### Search for the share of Zn replaced by Mg that gives ZnSe (zinc blende) the wanted mean nearest-neighbour distance

The aim is to find the share of Zn replaced by Mg at which ZnSe (zinc blende) has a mean nearest-neighbour distance of 2.571 Å (within 0.007 Å), using WC calculations carried out with Quantum ESPRESSO 7.5. Runs are restricted to 0, 25, 50, 75 and 100 %.

At 50 %, the initial value is 2.482 Å.

A second run at 75 % is needed, since the first value lies below the target and says nothing about the direction. It returns 2.502 Å.

A further step in the same direction, to 100 %, gives 2.572 Å.

With this value inside the tolerance, the search is complete.

Between the runs, interpolation gives about 99.6 % as the setting for exactly 2.571 Å.